Task: find the biaxial strain in the (11-20) plane at which the mean nearest-neighbour distance of ZnSnO3 (R3c) reaches 1.9999 Å, within 0.0006 Å. Calculations with r2SCAN in VASP 6.6.1. Runs are available only at -0.75, 0, +0.75 and +1.5 %.

The first calculation, at 0 %, gives 2.0073 Å.

Value so far is too high. Since stretching a crystal usually moves its atoms apart, the next setting is −0.75 %, which gives 1.9999 Å.

The result is close enough to 1.9999 Å. Search ends.